## Tuning the volume per atom of Ni2AuPtSi2 (P3m1) by biaxial strain in the (0001) plane

At which biaxial strain in the (0001) plane does Ni2AuPtSi2 (P3m1) have a volume per atom of 13.557 Å³, within 0.005 Å³? We answer this question with PET-OMAD-S calculations in UPET. We can only run the calculations at -1.5, -1, -0.5 and 0 %.

We begin with a run at 0 %, which gives 13.647 Å³.

The current value is too high, and stretching a crystal usually gives it more volume. The next setting is therefore -0.5 %. It returns 13.613 Å³.

A linear estimate from the last two points puts the target at about -1.32 %. The closest setting available is -1.5 %, and it yields 13.556 Å³.

Since the value is within the tolerance, the search ends.

To keep track of the steps, the table below sets out every run in the order in which it happens.

```
strain (%)	volume per atom (Å³)
0	13.647
-0.5	13.613
-1.5	13.556
```